This workflow looks for the share of P replaced by As that brings the Young's modulus of GaP (zinc blende) to 114.1 GPa, allowing a deviation of 1.0 GPa, and answers the question with LDA calculations in CP2K. Calculations are limited to a fixed set of settings, namely 0, 25, 50, 75 and 100 %.

At 25 %, the starting point, the result is 133.3 GPa. This is too high, and a single run does not show which way the setting should move, so a second run follows at 0 %. It gives 140.0 GPa. Following a straight line through the previous two runs, the target should lie near 97 %. The nearest setting that can be used is 100 %, and it yields 114.2 GPa. The result is within the tolerance, so the workflow accepts it and stops the search.